## A numerical search through crystals of space group R-3m for a wanted formation energy

The question is which of 12 crystals of space group R-3m has a formation energy of −1.395 eV/atom, within 0.070 eV/atom. I calculate the formation energy for one candidate at a time with LDA in SIESTA. From earlier calculations I already have the mean nearest-neighbour distance for every candidate:

<table>
<tr><th>candidate</th><th>mean nearest-neighbour distance (Å)</th></tr>
<tr><td>AlAu</td><td>2.68</td></tr>
<tr><td>Sc2CN</td><td>2.24</td></tr>
<tr><td>Zn2Ga3InO8</td><td>1.98</td></tr>
<tr><td>AlSiSe</td><td>2.41</td></tr>
<tr><td>InAuSe2</td><td>2.77</td></tr>
<tr><td>ZnCN2</td><td>1.47</td></tr>
<tr><td>FeBi2Se4</td><td>2.75</td></tr>
<tr><td>Al4Ni</td><td>2.57</td></tr>
<tr><td>AuIrS2</td><td>2.31</td></tr>
<tr><td>AlMo</td><td>2.75</td></tr>
<tr><td>Li4Fe3NiO8</td><td>1.94</td></tr>
<tr><td>NaScS2</td><td>2.61</td></tr>
</table>

I guide the choice by a trend seen in earlier results for crystals of space group R-3m: those with a larger mean nearest-neighbour distance mostly have a higher formation energy.

My first calculation is for AuIrS2. It gives −0.376 eV/atom. The value is above the target. I move to Li4Fe3NiO8, whose mean nearest-neighbour distance is smaller (1.94 Å), and obtain −1.876 eV/atom. Linear estimate from the last two results: the target at a mean nearest-neighbour distance near 2.06 Å. The closest remaining candidate is Zn2Ga3InO8, with 1.98 Å, and it yields −2.071 eV/atom. With Zn2Ga3InO8, the value moved away from the target. This shows that the mean nearest-neighbour distance is not the only thing that counts. I continue. Since the result falls short of the target, I choose Sc2CN, with a larger mean nearest-neighbour distance of 2.24 Å. It yields −1.419 eV/atom. The target of −1.395 eV/atom is met by Sc2CN, with −1.419 eV/atom. This concludes the search after four runs.